Goal: find, among 11 crystals that contain sulfur, a crystal whose maximum zone-centre phonon frequency without LO shift is within 10.0 cm⁻¹ of 153.4 cm⁻¹. The maximum zone-centre phonon frequency without LO shift of each candidate is calculated separately with SevenNet-0 in SevenNet.

Known values of mean atomic mass for all candidates:

```
candidate    structure  mean atomic mass (u)
Mg2Hg3SeS4         R3m                 85.76
NaPb2S6I         Fm-3m                 75.66
Mg4CdS5            R3m                 36.99
Zn8Te3Se3S2       Pmm2                 75.43
Si2GeSn3S12         P1                 48.31
MgZn2CdS4           Cm                 49.46
Rb2Co3S4          Fmmm                 52.89
Hg2SeS            R-3m                128.05
BaPbS2            R-3m                102.16
ScAlGaInS6          R3                 44.88
BaSO4             Cmcm                 38.90
```

Earlier results show a trend for crystals that contain sulfur. Those whose mean atomic mass is higher mostly have a lower maximum zone-centre phonon frequency without LO shift, and this guides the selection. Candidate 1, Rb2Co3S4, yields 353.6 cm⁻¹. That is too high, so a crystal with a higher mean atomic mass comes next: Zn8Te3Se3S2, with a mean atomic mass of 75.43 u. It gives 278.5 cm⁻¹. The last two results, on a straight line, place the target near a mean atomic mass of 112.98 u. We take BaPbS2, the closest of the rest at 102.16 u, and obtain 229.7 cm⁻¹. Since the value is above the target, the next candidate has a higher mean atomic mass: Hg2SeS at 128.05 u, giving 159.5 cm⁻¹. This crystal fits the requirement within the tolerance, which completes the search after four runs.